Search over the pressure for a desired volume per atom of ZrHfO4 (Pc)

We want to find the pressure at which ZrHfO4 (Pc) has a volume per atom of 11.3 Å³, allowing a tolerance of 0.1 Å³. The calculations use r2SCAN in VASP. We were able to run the calculations at 0, 4, 8, 12 and 16 GPa, and at no other settings.

At 0 GPa, the starting point, the result is 11.6 Å³.

With the value too high, the choice of the next setting follows from the fact that pressure lowers the volume per atom. Accordingly, 8 GPa is tried next, and it yields 11.1 Å³.

A straight line through the last two runs reaches the target at about 4.8 GPa. The nearest available setting is 4 GPa, which gives 11.3 Å³.

The search is therefore complete after three runs.